Screening sheets that contain sulfur for a target ionisation energy

Among 12 sheets that contain sulfur, which one has an ionisation energy of 6.2 eV? The tolerance is 0.1 eV. Candidates are calculated one after another with MS2 in GPAW 26.7.0. Structural relaxation was done separately, using PBE+D3(BJ).

Earlier calculations give the band gap for every candidate. The following table lists them.

| candidate | form | band gap (eV) |
|---|---|---|
| GaInSeS | 3 layers | 1.277 |
| WS2 | 2 layers | 1.462 |
| MoS2 | turned 180°, S over a hollow | 1.272 |
| GaSBr | 2 layers | 1.785 |
| SnS2 | turned 180°, S over Sn | 1.841 |
| HfSeS | 4 layers | 0.624 |
| GaS | turned 180°, S over S | 2.437 |
| WMoS4 | single layer | 1.811 |
| Sb2S3 | 2 layers | 0.561 |
| InS | single layer | 2.214 |
| HfS2 | 2 layers | 1.383 |
| PtS2 | parallel, S over S | 1.626 |

For sheets that contain sulfur, earlier results link the band gap and the ionisation energy. Where the band gap is larger, the ionisation energy is mostly higher. This guides the selection.

Candidate one is HfSeS. Its calculated ionisation energy is 6.0 eV. The result falls short of the target. So we choose MoS2, whose band gap is larger at 1.272 eV. Its result is 5.6 eV. The result for MoS2 moved away from the target, against the rule of thumb. So band gap is not all that counts. With the value below the target, a candidate with a larger band gap is needed, and SnS2 (1.841 eV) gives 7.0 eV. The target is estimated at a band gap of about 1.516 eV by a straight line through the last two points, and WS2, with 1.462 eV, is the closest remaining choice. It gives 5.4 eV. A straight line through the last two results puts the target at a band gap of about 1.651 eV. Of the crystals left, PtS2 comes nearest with 1.626 eV, and it gives 6.2 eV. This crystal meets the requirement. The search ends after five runs.